**A search among crystals that contain zirconium for a prescribed maximum zone-centre phonon frequency without LO shift**

Using SIESTA 5.4.2 at the WC level, we calculate the maximum zone-centre phonon frequency without LO shift of 9 crystals that contain zirconium one at a time until a value of 834 cm⁻¹, within 10 cm⁻¹, is found.

The mean atomic mass, already known for every candidate, is listed below.

| candidate | structure | mean atomic mass (u) |
|---|---|---|
| ZrN | rock salt | 53 |
| ZrTiPb2O6 | P4/mmm | 65 |
| MgZr | CsCl type | 58 |
| ZrTiSn2O6 | P4/mmm | 47 |
| ZrN | NiAs type | 53 |
| Ca2ZrSnO6 | P4/mmm | 39 |
| Sr3ZrTi2O9 | P-3m1 | 40 |
| Mg2ZrO4 | spinel | 29 |
| Zr2N2O | I4/mmm | 45 |

In the case of crystals that contain zirconium, earlier work shows that a higher mean atomic mass is largely associated with a lower maximum zone-centre phonon frequency without LO shift, and the search is steered accordingly. We begin with ZrTiPb2O6, for which the maximum zone-centre phonon frequency without LO shift is 749 cm⁻¹. Since the result lies below the target, the next candidate should have a lower mean atomic mass. The choice is MgZr (58 u), giving 277 cm⁻¹. The calculation for MgZr runs against the rule of thumb, moving away from the target, so the mean atomic mass cannot be the only guide. We continue with the remaining candidates. With the value too low, a lower mean atomic mass is sought, and Ca2ZrSnO6 (39 u) is selected. It returns 830 cm⁻¹. This crystal thus satisfies the target, and the search ends after three runs in total.